**Search over pressure for a prescribed lattice parameter c of MoSeS (R3m)**

We sought the pressure at which the lattice parameter c of MoSeS (R3m) reaches 17.786 Å, within 0.040 Å, using PBE+D3(BJ) calculations in GPAW 26.7.0. Runs are available at 0, 1, 2, 3 and 4 GPa and at no other settings.

Starting at 0 GPa, we obtain 18.366 Å. The value obtained so far is too high. Since pressure usually shortens the lattice parameters, the next run was made at 2 GPa, which gives 17.944 Å. The last two values, joined by a straight line, point to about 2.7 GPa. Since 3 GPa is the closest available setting, it was used next and gives 17.789 Å. With the target of 17.786 Å now matched within the tolerance, the search ends after three runs.